We look for the strain along [1-100] under uniaxial stress that brings the volume per atom of Bi2Te3 (R-3m) to 35.84 Å³ (tolerance 0.02 Å³), calculating with rVV10 in the unnamed code. Only a fixed set of settings can be run here: -3.6, -2.4, -1.2 and 0 %.

Run one is at 0 % and yields 36.13 Å³.

We are too high at the moment. Since stretching a crystal usually gives it more volume, -1.2 % is the sensible next step. It comes out at 35.99 Å³.

A linear estimate from the last two points puts the target near -2.5 %. We run the closest available setting, -2.4 %, and get 35.85 Å³.

That is within the tolerance, so the search stops here.